Here we search 15 crystals that contain cadmium for an effective electron mass of 0.158 mₑ. The tolerance is 0.020 mₑ. We calculate one candidate after the other with PBEsol in VASP.

First, the minimum direct gap of every candidate. Earlier calculations give these values:

| candidate | structure | minimum direct gap (eV) |
|---|---|---|
| ZnCd3F8 | Cmmm | 2.7 |
| Zn2Be3Cd2Te7 | R3m | 1.3 |
| K2CdH4 | I4/mmm | 2.7 |
| KLuCdH6 | P3m1 | 1.3 |
| Zn3CdTe4 | Cm | 1.0 |
| ZnCdS2O8 | Amm2 | 3.7 |
| CdSiAs2 | I-42d | 0.6 |
| ZnCd5SeS5 | Cm | 1.0 |
| LiAlCd2Te4 | I-42m | 1.5 |
| MgCd2HgS4 | Cm | 1.0 |
| Cd3PbTe2Se2 | Cm | 1.2 |
| Cd3PbTe4 | R3m | 1.0 |
| Cd5Te3Se2 | Cm | 0.4 |
| CdP2 | I4_122 | 1.5 |
| TiCdP2 | R3m | 1.0 |

To choose, we use what earlier results show for crystals that contain cadmium. Those with a larger minimum direct gap mostly have a larger effective electron mass as well.

1. The first candidate is ZnCd3F8. Its effective electron mass comes out as 0.420 mₑ.
2. The result is too high. We move to a smaller minimum direct gap and take LiAlCd2Te4 (1.5 eV). It gives 0.140 mₑ.

It meets the target within the tolerance. We have found our crystal.